For YSc3In2N6 (C2/m), we searched for the share of N replaced by P yielding a lattice parameter a of 11.87 Å within 0.09 Å, with each run calculated at the PBEsol level in GPAW. Runs can be carried out only at 0, 33.3, 50, 83.3 and 100 %, with no intermediate settings.

Starting at 100 %, we obtain 12.14 Å.

With the first run placed at one end of the range of settings and its result too high, all remaining candidates lie on a single side. Among them, 50 % comes next, and it gives 11.49 Å.

A straight line through the last two runs reaches the target at about 79 %. The nearest available setting is 83.3 %, which gives 11.85 Å.

The result lies close enough to 11.87 Å to fall within the tolerance, and no further runs are needed.